The task is to pick out, from 12 films that contain sulfur, a crystal whose electron affinity is 4.56 eV within 0.06 eV. Candidates are run one after another with PBEsol in the unnamed plane-wave code. Earlier calculations already give the band gap of every candidate. Listed below.

```
candidate         crystal structure    film  band gap (eV)
PbSnS2(10-10)                  R-3m   7.1 Å            0.7
Zn5Te3S2(11-20)                 R3m   4.1 Å            2.6
Ga4CdBi4S(010)                  R3m   8.9 Å            0.5
Be2CdHgS4(11-20)               P3m1   9.3 Å            1.6
Mg5Se2S3(010)                    Cm   6.1 Å            2.8
ZnGa2S4(101)                  I-42m   9.3 Å            2.1
SrCu2SiS4(100)                I-42m   9.2 Å            1.3
CdHg4S5(11-20)                  R3m   6.2 Å            1.0
Zn4CdS5(11-20)                  R3m   3.8 Å            2.6
Lu4S5O(100)                      C2  19.6 Å            2.4
ZnHgS2(10-10)                P6_3mc   6.8 Å            1.0
GeSnSeS(11-20)                  R3m   4.0 Å            1.1
```

Earlier results for films that contain sulfur show that those with a larger band gap mostly have a smaller electron affinity. Used this to choose the next candidate.

1. First candidate: ZnGa2S4(101), electron affinity 4.22 eV.
2. Too low, so next a crystal with a smaller band gap: Be2CdHgS4(11-20) (band gap 1.6 eV), which gives 4.05 eV.
3. The result for Be2CdHgS4(11-20) moved away from the target, against the rule of thumb, so band gap is not all that counts. Carrying on. Going to a smaller band gap because the value is too low: CdHg4S5(11-20), band gap 1.0 eV, result 4.58 eV.

Match found: this is the crystal that was looked for. Search closed.